The band gap of Li3ICl2 (I4/mmm) depends on the thickness of a film with (110) faces. The aim is a value of 5.9 eV, within 0.1 eV. The runs use r2SCAN in VASP. Calculations are available only at 5.5, 8.2, 11 and 13.7 Å.

The search starts at 11 Å. The result is 5.6 eV. This value is too low. One run does not show which way to go. A second run is therefore made at 8.2 Å. It gives 5.7 eV. Further in the same direction lies 5.5 Å. The run there gives 5.9 eV. The result matches the target of 5.9 eV within the tolerance. No further run is needed.